Using VASP with PBEsol, we calculate the formation energy of 14 crystals that contain titanium, one at a time, looking for a value of -2.57 eV/atom within 0.10 eV/atom. From previous calculations we already know the mean nearest-neighbour distance of each candidate. These values are collected in the following table.

<table>
<tr><th>candidate</th><th>structure</th><th>mean nearest-neighbour distance (Å)</th></tr>
<tr><td>HfTi2SiO8</td><td>Pm</td><td>1.89</td></tr>
<tr><td>Ti2NiPtSi2</td><td>Pmn2_1</td><td>2.42</td></tr>
<tr><td>TiWSi4</td><td>P4/nmm</td><td>2.60</td></tr>
<tr><td>TiTa2V2C5</td><td>I4/mmm</td><td>2.09</td></tr>
<tr><td>Ti8CN3</td><td>C222</td><td>2.04</td></tr>
<tr><td>TiCoCuPt</td><td>P4mm</td><td>2.50</td></tr>
<tr><td>HfTi2VO8</td><td>Cmm2</td><td>1.94</td></tr>
<tr><td>TiCr3Mo4N8</td><td>P3m1</td><td>2.08</td></tr>
<tr><td>TiCo4Ni3Si4</td><td>Pm</td><td>2.31</td></tr>
<tr><td>SrTiNiAs2</td><td>I-4m2</td><td>2.61</td></tr>
<tr><td>ZrTiSe3S</td><td>Amm2</td><td>2.50</td></tr>
<tr><td>TiNb2WO8</td><td>Pmmm</td><td>2.00</td></tr>
<tr><td>YTiSn</td><td>P4/nmm</td><td>2.94</td></tr>
<tr><td>HfTiO4</td><td>P-4m2</td><td>1.98</td></tr>
</table>

For crystals that contain titanium, previous calculations suggest that the mean nearest-neighbour distance and the formation energy tend to rise together. We choose the next candidate on that basis.

We start with TiCo4Ni3Si4. Its formation energy is calculated to be -0.56 eV/atom.

Too high. A smaller mean nearest-neighbour distance should help, so HfTi2SiO8 is next, with a mean nearest-neighbour distance of 1.89 Å. It gives -3.11 eV/atom.

The last two results, joined by a straight line, point to a mean nearest-neighbour distance near 1.98 Å. We therefore try HfTiO4 (1.98 Å), the nearest remaining candidate, and obtain -3.30 eV/atom.

The result for HfTiO4 moved away from the target, against the rule of thumb, so the mean nearest-neighbour distance is not all that matters. The search continues. Since the value is too low, we try TiTa2V2C5, whose mean nearest-neighbour distance is larger at 2.09 Å. The result is -0.62 eV/atom.

From a straight line through the two most recent results, we need a mean nearest-neighbour distance of about 2.01 Å. TiNb2WO8, with 2.00 Å, is the closest of the remaining candidates and gives -2.57 eV/atom.

That is within the tolerance, so the search ends here after five runs.